Search over share of Te replaced by Se for Li2AlGaTe4 (Pc). Goal: band gap 2.136 eV ± 0.030 eV. Each run uses PBEsol in GPAW. The available settings are limited to 0, 37.5, 50, 75 and 100 %.

First run, at 50 %: 2.023 eV. The result falls short of the target, but one point does not fix the direction. Second run at 37.5 %: 1.871 eV. Wrong direction. The next run, at 75 %, gives 2.135 eV. This meets the target of 2.136 eV within tolerance, so no further runs are needed.

The table gives every run in chronological order.

| share replaced (%) | band gap (eV) |
|---|---|
| 50 | 2.023 |
| 37.5 | 1.871 |
| 75 | 2.135 |